Electron affinity of SiGe (Pmma) versus thickness of a hydrogen-capped film with (100) faces: search for a target value

The aim is to find the thickness of a hydrogen-capped film with (100) faces at which the electron affinity of SiGe (Pmma) reaches 3.209 eV, within 0.030 eV. Calculations with PBE in VASP are used. Results can be obtained for 4, 5.9, 7.9 and 9.9 Å, but not for intermediate or other settings.

The first run, at 7.9 Å, gives 3.327 eV.

Too high, and the direction is not yet known. A probe at 5.9 Å gives 3.190 eV.

This lies within the tolerance, and the search is complete.